# Finding the thickness of a film with (110) faces that gives HgTe (zinc blende) the electron affinity we want

The question here is simple: which thickness of a film with (110) faces gives HgTe (zinc blende) an electron affinity of 4.22 eV, to within 0.04 eV? We answer it step by step with PBE calculations in GPAW 26.7.0. Only the following settings are available for the runs: 4.7, 7.1, 9.4 and 11.8 Å.

Starting at 9.4 Å, we obtain 4.34 eV.

This is above the target. To see which way to move, we need a second run, so we try 7.1 Å and get 4.22 eV.

That falls within the tolerance, and the search is complete.